### Finding the thickness of a film with (110) faces that gives BaSe (rock salt) the wanted ionisation energy

Task: find the thickness of a film with (110) faces at which the ionisation energy of BaSe (rock salt) reaches 3.894 eV, within 0.003 eV. Each trial is a PBE+D3 calculation in CP2K. Structures were not relaxed with the method used here but earlier, with PBE. You may choose from 4.7, 9.4, 14.1 and 18.9 Å, and no other settings are possible.

The search begins at 4.7 Å, which gives 4.266 eV. Since the starting setting was an extreme one and its result came out too high, the search can only move in one direction. Trying 14.1 Å gives 3.903 eV. Continuing in the same direction, a run at 18.9 Å yields 3.895 eV. That is close enough to 3.894 eV to lie within the tolerance, so the search stops after three runs.